We look for a crystal with a minimum optical phonon frequency of 43.3 cm⁻¹, give or take 4.0 cm⁻¹, among 9 crystals that contain gallium. Each candidate is calculated in turn with PET-OMat-S in UPET. We start from results that are already available. Earlier calculations give the following values of bulk modulus for the candidates.

| candidate | bulk modulus (GPa) |
|---|---|
| ZrHfGa6 (I4mm) | 92.58 |
| AlGa6As4P3 (R3m) | 66.47 |
| Al5GaP5N (Cm) | 86.99 |
| AlGa2Sb3 (P3m1) | 46.87 |
| MnGa2O4 (spinel) | 156.53 |
| GaInBi2 (P3m1) | 32.16 |
| Y3Sc3GaN7 (R3m) | 171.59 |
| Ga2TlAs3 (I-4m2) | 53.39 |
| AlGaB2N4 (Pm) | 233.95 |

In crystals that contain gallium, as earlier results show, the minimum optical phonon frequency is mostly higher when the bulk modulus is higher. This served as our guide in the search. The first candidate is Al5GaP5N, and its minimum optical phonon frequency comes out as 101.5 cm⁻¹. The result is above the target. We therefore pick GaInBi2, whose bulk modulus is lower at 32.16 GPa, and obtain 21.8 cm⁻¹. The next candidate is chosen with a straight line through the last two results, which meets the target at a bulk modulus of about 46.95 GPa. This is closest to AlGa2Sb3 (46.87 GPa), which gives 43.5 cm⁻¹. This is within the tolerance of the target value, so this crystal is the one we wanted and no further candidates need to be checked.